Calculations with PBE in SIESTA 5.4.2 are used to find the pressure at which the Fermi velocity of Co (fcc) comes to 3.798 ×10⁵ m/s, to within 0.007 ×10⁵ m/s. Calculations are available only at 0, 5, 10 and 20 GPa.

Starting at 0 GPa, the calculation gives 3.755 ×10⁵ m/s.
A value that is too low at the very edge of the range leaves only one direction open. Accordingly, 5 GPa is tried next, with a result of 3.796 ×10⁵ m/s.
The value is thus close enough to the target of 3.798 ×10⁵ m/s, and the search concludes.